Here the goal is a mean nearest-neighbour distance of 2.260 Å for Si5Ge4C (I-4m2), to within 0.001 Å, by adjusting the biaxial strain in the (001) plane. I did the calculations with PET-OMAD-S in UPET 0.3.1. The only settings I can do runs at are -1, 0, +1 and +2 %.

I started at 0 % and got 2.270 Å. The result so far is too high, and stretching a crystal usually moves its atoms apart. That points to -1 %, and the run there gave 2.260 Å. That meets the target within the tolerance, after two runs.